For PbCl2 (Pnma), the aim was to find the biaxial strain in the (010) plane at which the volume per atom reaches 27.12 Å³, to within 0.05 Å³. The calculations were made with r2SCAN in VASP 6.6.1. Please keep in mind that the runs are restricted to 0, +0.75, +1.5 and +2.25 %.

The starting point was 0 %, where the result was 26.60 Å³. It is known that stretching a crystal usually gives it more volume. As the value was too low, the next run used +0.75 %, and the result was 26.82 Å³. Drawing a straight line through the last two results, one arrives at about +1.77 %. The closest setting available is +1.5 %, and it gave 27.04 Å³. This was a step in the right direction but not a sufficient one, so I went on to +2.25 %. It gave 27.27 Å³. Neither +1.5 % nor +2.25 % gives a result within the tolerance, although these two settings are neighbours and their results lie on either side of 27.12 Å³. Of the two, +1.5 % comes closest with 27.04 Å³. Interpolating linearly between them would put 27.12 Å³ at about +1.76 %.

Below is a table of all the runs mentioned, kept in their original order.

```
strain (%)  volume per atom (Å³)
0                          26.60
0.75                       26.82
1.5                        27.04
2.25                       27.27
```